At which biaxial strain in the (0001) plane does CaAlCuSb2 (P3m1) have a density of 4.90 g/cm³, within 0.01 g/cm³? To be answered by vdW-DF-C09 calculations in SIESTA. Runs are available only at -0.75, 0, +0.75 and +1.5 %.

Run 1, at 0 %: 4.85 g/cm³. The result is too low, and stretching a crystal usually lowers its density. That points to -0.75 %, which was run next and gives 4.90 g/cm³. That meets the tolerance. No further runs needed.